Reaching a set minimum direct gap in Cd2TeS (P3m1) by varying the biaxial strain in the (0001) plane

Which biaxial strain in the (0001) plane puts the minimum direct gap of Cd2TeS (P3m1) at 0.401 eV, within 0.004 eV? Calculations with SCAN in VASP 6.6.1 settle it. Runs are only available at -0.75, 0, +0.75 and +1.5 %.

First run at 0 %, result 0.363 eV. Too low. With one point the direction is unclear, so a second run at -0.75 % gives 0.345 eV. Drawing a straight line through the last two results gives about +1.58 %. At +1.5 %, the closest setting, the result is 0.426 eV. A linear estimate from the last two runs points to about +0.81 %, so I ran the nearest setting, +0.75 %: 0.399 eV. That is close enough, so the search stops after four runs.